At which biaxial strain in the (001) plane does the strain normal to the plane of Ta3WC4 (C2/m) come to −1.0 %, within 0.2 %? We answer this with calculations using PBE in GPAW. Runs are possible only at -3, -1.5, +1.5 and +3 %, and the search therefore stays within this set.

At −3 %, the first calculation yields 2.0 %.

The current value is too high. Since a crystal that is stretched in a plane usually gets thinner across it, the search moves to +1.5 %, which gives −0.9 %. The result meets the target of −1.0 % within the tolerance, so the search stops here.